### Finding the strain along [11-20] under uniaxial stress that gives Se (P3_121) a chosen uniaxial stress

Sought: the strain along [11-20] under uniaxial stress at which Se (P3_121) has a uniaxial stress of 0.30 GPa, within 0.07 GPa. Calculations with LDA in CP2K. Of all settings, only -2, -1, +1 and +2 % can be used for runs.

The first run, at -1 %, gives -0.36 GPa. Current value: too low. Because more stretching needs more tensile stress, the search moves to +2 % and obtains 0.59 GPa. The last two runs, joined by a straight line, put the target near +1.1 %. At +1 %, the closest setting available: 0.32 GPa. The search is complete after three runs, as this result lies within tolerance.